We screen 9 crystals of the NiAs type for a lattice parameter a of 3.2498 Å, allowing 0.0500 Å, with sequential PBE calculations in VASP.

The candidates and their known mean atomic mass are as follows.

| candidate | mean atomic mass (u) |
|---|---|
| PbS | 120 |
| MoSb | 109 |
| TiGe | 60 |
| MoP | 63 |
| BeTe | 68 |
| ScTe | 86 |
| NiPd | 83 |
| InSn | 117 |
| TiS | 40 |

Earlier results for crystals of the NiAs type show that those with a higher mean atomic mass mostly have a larger lattice parameter a, and this guides the choice of candidates.

1. The search begins with PbS, which yields 4.1445 Å.
2. The result lies above the target, which points to ScTe with its lower mean atomic mass of 86 u. It yields 4.1294 Å.
3. A lower mean atomic mass should lower the result, so we calculate TiS, with 40 u, and find 3.2583 Å.

With this result inside the tolerance, the search identifies this crystal and concludes after three runs.